For 9 crystals of space group Pm-3m that contain tellurium, the question is which one reaches a bulk modulus of 50.68 GPa within 1.00 GPa. One candidate after another is calculated with PBE, using GPAW.

For each candidate, the mean nearest-neighbour distance is known from earlier calculations and is given here.

\begin{tabular}{lr}
\hline
candidate & mean nearest-neighbour distance (Å) \\
\hline
Y4PTe3 & 3.023 \\
Ge4TeS3 & 2.804 \\
BaPb3Te4 & 3.354 \\
SrPb3Te4 & 3.301 \\
Ge4Te3S & 2.941 \\
Ba3PbTe4 & 3.485 \\
Te5S3 & 2.986 \\
Ba4TeSe3 & 3.395 \\
Te & 3.192 \\
\hline
\end{tabular}

For crystals of space group Pm-3m that contain tellurium, earlier results indicate that the bulk modulus is mostly lower where the mean nearest-neighbour distance is larger. This trend guides the choice.

The first candidate is Ba4TeSe3, with a calculated bulk modulus of 33.34 GPa. Since the result falls short of the target, the next candidate is Y4PTe3, with a smaller mean nearest-neighbour distance of 3.023 Å. Its result is 67.63 GPa. The last two results, on a straight line, point to a mean nearest-neighbour distance near 3.207 Å. Among the candidates not yet calculated, Te (3.192 Å) lies nearest and gives 51.00 GPa. In total three runs were needed to find the crystal that was looked for.